We search 12 films that contain tellurium for an ionisation energy of 6.29 eV, allowing a deviation of 0.08 eV. The calculations, one candidate at a time, use HSEsol in VASP. The structures entering these calculations come from an earlier relaxation with PBE.

The following table shows the band gap for each candidate, as obtained in earlier calculations.

```
candidate          crystal structure    film  band gap (eV)
TlMo3Te3(0001)                P6_3/m   9.2 Å            0.5
MgTe(10-10)                NiAs type  14.7 Å            1.9
RbCuTe(100)                   P4/nmm   9.4 Å            1.5
GeSn2Te2Se(11-20)               P3m1   6.5 Å            0.9
HgTe(110)                zinc blende  11.8 Å            0.9
Cd2TeSe(11-20)                  P3m1   4.5 Å            2.9
ZnCdTe2(11-20)                  P3m1   9.0 Å            2.5
NaAuTe(11-20)               P6_3/mmc   4.7 Å            1.2
HgZnTe2(11-20)                  P3m1   4.5 Å            2.7
InTe(100)                     I4/mcm   8.6 Å            1.0
In2TeS(100)                   Pmn2_1   6.4 Å            0.9
BiSb3Te3Se3(010)                  Cm   8.3 Å            1.4
```

Earlier results for films that contain tellurium show that those with a larger band gap mostly have a higher ionisation energy, and we use this to guide the choice of candidates.

We start with ZnCdTe2(11-20), whose ionisation energy comes out as 5.99 eV. That falls short of the target, so we move to HgZnTe2(11-20), which has a larger band gap of 2.7 eV. The calculation gives 6.05 eV. Because the value is below the target, we look for a larger band gap and take Cd2TeSe(11-20) (2.9 eV). Its result is 6.33 eV. This crystal is therefore the one we were looking for, and the search ends here.